Which share of S replaced by Te gives CaS (rock salt) a transverse speed of sound of 2.9 km/s within 0.1 km/s? Runs with PBEsol in Quantum ESPRESSO answer this. Only the settings 0, 25, 50 and 100 % are available for runs.

At 0 %: 4.0 km/s. 25 % is tried next, as the first run, made at the outermost setting, came out too high and left settings on one side only. Result: 3.3 km/s. A straight line through the last two runs reaches the target at about 39 %. The nearest available setting, 50 %, gives 2.9 km/s. That matches 2.9 km/s within tolerance, and the search stops here, after three runs.